A search among crystals that contain aluminium for a given minimum direct gap

Among 9 crystals that contain aluminium, one with a minimum direct gap of 4.34 eV, within 0.10 eV, is sought. Calculations with PBE in FLEUR are run one candidate at a time. The structures used here were relaxed with r2SCAN before these calculations were made.

The candidates and their known mean atomic masses are listed below.

```
candidate           mean atomic mass (u)
AlSb (zinc blende)                 74.37
AlIn2As3 (P3m1)                    80.23
ScAl3O6 (Cm)                       22.19
CaZrAl2O6 (R32)                    28.13
AlBiO3 (P6_3/mmc)                  56.79
La2ScAlO6 (P4/mmm)                 44.58
AlIn2SbP2 (I-4m2)                  73.39
AlP (wurtzite)                     28.98
YSc2AlN4 (R3m)                     32.73
```

Among crystals that contain aluminium, a higher mean atomic mass mostly goes with a smaller minimum direct gap. This follows from earlier results and guides the search.

YSc2AlN4 is the first candidate. It gives 1.33 eV. This is under the target. Next is ScAl3O6, with a lower mean atomic mass of 22.19 u. The result is 4.36 eV. This is the crystal we were looking for. No more candidates are needed.